**Screening crystals that contain barium by volume per atom**

Among 11 crystals that contain barium, one with a volume per atom of 20.663 Å³ is sought, within 0.700 Å³. The candidates are calculated one by one with r2SCAN+D4 in VASP.

Each candidate has a known mean atomic mass. These values are listed here.

```
candidate   structure  mean atomic mass (u)
BaO2           I4/mmm                    56
BaSe        rock salt                   108
BaO         rock salt                    77
BaClF          P4/nmm                    64
BaIn4          I4/mmm                   119
BaNaLaTeO6      F-43m                    52
BaLaAgTeO6      F-43m                    61
BaAlAuH6        F-43m                    41
BaO         NiAs type                    77
BaMgO2         P4/mmm                    48
BaLiLaTeO6      F-43m                    51
```

For crystals that contain barium, earlier data link mean atomic mass and volume per atom. A higher mean atomic mass mostly comes with a larger volume per atom. The search follows this link.

The first candidate is BaLaAgTeO6. Its volume per atom comes out as 14.464 Å³. The last result is too low. A higher mean atomic mass should help, so BaO (NiAs type) (77 u) is calculated. It gives 20.367 Å³. This crystal reaches 20.663 Å³ within the tolerance. The search stops here.